## Selecting among crystals of the CsCl type by longitudinal speed of sound

To find which of 11 crystals of the CsCl type reaches a longitudinal speed of sound of 6.9 km/s within 0.1 km/s, the candidates are calculated one after another with UPET at the PET-OMat-S level. The mean nearest-neighbour distance of each candidate is known from earlier calculations and is listed in the following table.

```json
[
  {"candidate": "ZrRu", "mean nearest-neighbour distance (Å)": 2.833},
  {"candidate": "LiIn", "mean nearest-neighbour distance (Å)": 2.950},
  {"candidate": "ScCu", "mean nearest-neighbour distance (Å)": 2.815},
  {"candidate": "BePd", "mean nearest-neighbour distance (Å)": 2.448},
  {"candidate": "YAu", "mean nearest-neighbour distance (Å)": 3.121},
  {"candidate": "RuSi", "mean nearest-neighbour distance (Å)": 2.543},
  {"candidate": "MnCo", "mean nearest-neighbour distance (Å)": 2.469},
  {"candidate": "ScCo", "mean nearest-neighbour distance (Å)": 2.703},
  {"candidate": "MoSi", "mean nearest-neighbour distance (Å)": 2.637},
  {"candidate": "LaZn", "mean nearest-neighbour distance (Å)": 3.256},
  {"candidate": "NiB", "mean nearest-neighbour distance (Å)": 2.176}
]
```

For crystals of the CsCl type, earlier results show that the mean nearest-neighbour distance and the longitudinal speed of sound mostly move in opposite directions, with a larger mean nearest-neighbour distance usually coinciding with a lower longitudinal speed of sound, and the search made use of this. The search starts with ZrRu, for which the calculation gives 5.6 km/s. The value lies below the target, which points to a candidate whose mean nearest-neighbour distance is smaller. For RuSi, with 2.543 Å, the result is 6.9 km/s. This value matches the target of 6.9 km/s within the tolerance, so this crystal is the one sought.